Goal: find, among 14 crystals that contain vanadium, a crystal whose mean nearest-neighbour distance is within 0.0300 Å of 2.0507 Å. The mean nearest-neighbour distance of each candidate is calculated separately with r2SCAN in the unnamed plane-wave code.

The mean atomic mass of each candidate is already known and listed below.

| candidate | mean atomic mass (u) |
|---|---|
| TaNbVC3 (C2/m) | 60.1 |
| V8Au (I4/mmm) | 67.2 |
| VMoGe4 (Cmmm) | 72.9 |
| NbV2C (Cmcm) | 51.7 |
| HfV2 (cubic Laves) | 93.5 |
| VCoSi2 (Pmmm) | 41.5 |
| Ta2NbVN4 (P3m1) | 70.2 |
| Cs2V2I3Br3 (P-3m1) | 98.8 |
| Nb2V2CN3 (Imm2) | 42.7 |
| Nb3VN4 (P-6m2) | 48.2 |
| Ta2NbVO10 (Pm) | 47.6 |
| NbV3N4 (P4/mmm) | 37.7 |
| VAu (P4/nmm) | 124.0 |
| V3Fe3Sn2 (P-6m2) | 69.7 |

The search draws on a trend seen earlier for crystals that contain vanadium: a higher mean atomic mass mostly comes with a larger mean nearest-neighbour distance.

Candidate 1, TaNbVC3, yields 2.1387 Å.

That is too high, so a crystal with a lower mean atomic mass comes next: NbV2C, with a mean atomic mass of 51.7 u. It gives 2.2461 Å.

Contrary to the rule of thumb, NbV2C lies further from the target than the previous candidate. The mean atomic mass evidently does not decide the outcome alone, and the search goes on. Since the value is above the target, the next candidate has a lower mean atomic mass: NbV3N4 at 37.7 u, giving 2.0297 Å.

This crystal meets the target of 2.0507 Å, and the search stops here.